At what pressure would the mean nearest-neighbour distance of W3Si5Ge (Fmm2) reach 2.569 Å, within 0.002 Å? Calculations with PET-MAD-S 1.6 in UPET were used to find out. Only a fixed set of settings was available for the simulations: 0, 4, 8, 12 and 16 GPa.

The search began at 12 GPa, which gave 2.557 Å. The value so far was too low. Since pressure usually brings the atoms closer together, the next run used 8 GPa, which gave 2.569 Å. The value was within the tolerance of the target, which ended the search after two runs.